**Search among crystals that contain selenium for a given density**

Problem: which of 9 crystals that contain selenium has a density of 4.437 g/cm³, within 0.090 g/cm³? The density is calculated with r2SCAN+rVV10 in VASP, one candidate at a time.

For each candidate, the mean atomic mass is already available:

```
candidate         mean atomic mass (u)
Sb4SeS (P-3m1)                    99.7
Sc2Te2Se (R-3m)                   84.8
TaInSe2 (P-6m2)                  113.4
Cd5TeSe4 (I-4m2)                 100.6
Cd4SeS3 (P-43m)                   78.1
Ge2Bi2Te4Se (Cm)                 128.1
BeSe (P-3m1)                      44.0
NbSe2 (P6_3/mmc)                  83.6
ScAsTeSe2 (R3m)                   81.1
```

Earlier results for crystals that contain selenium show that those with a higher mean atomic mass mostly have a higher density. This guides the choice of the next candidate.

ScAsTeSe2 is calculated first and gives 5.385 g/cm³. The last result is too high, so the next candidate has a lower mean atomic mass: Cd4SeS3, with 78.1 u. It gives 4.998 g/cm³. Too high. Next is a crystal with a lower mean atomic mass, namely BeSe (44.0 u), which gives 3.948 g/cm³. The search ends without a match. From the results so far and the rule that guided the search, the wanted crystal should have a mean atomic mass between 44.0 u and 78.1 u, but none of the untried candidates falls in that interval. The closest result was that of BeSe, at 3.948 g/cm³.